# Locating a crystal with a given band gap among crystals of four elements

Which of 9 crystals of four elements has a band gap of 1.75 eV, within 0.10 eV? This is found by calculations with PBE0 in the unnamed plane-wave code, one candidate at a time. The crystal structures were relaxed beforehand with r2SCAN. This is a different method. The candidates are listed below, with their known mean atomic mass.

| candidate | structure | mean atomic mass (u) |
|---|---|---|
| GeBi2Te2S2 | I-4m2 | 115.70 |
| Ba3HfTi2O9 | Cmmm | 55.35 |
| YSc2InN4 | I4/mmm | 43.71 |
| Zn2BeSe2S | P3m1 | 54.96 |
| In2Cu2SeS3 | C2 | 66.49 |
| Zn2SiGeSb4 | I-4 | 89.81 |
| Li4VCO6 | C2 | 15.56 |
| Sc4AlGaN6 | C2/m | 30.05 |
| YSc2Ga2N5 | Imm2 | 38.83 |

Earlier results for crystals of four elements show that those with a higher mean atomic mass mostly have a smaller band gap. This is used to guide the choice.

1. A first calculation is made for Zn2SiGeSb4. It gives 1.28 eV.
2. The value is too low. The next candidate, In2Cu2SeS3, has a lower mean atomic mass (66.49 u). For it, 1.75 eV is obtained.

This is the crystal that was looked for, and the search ends.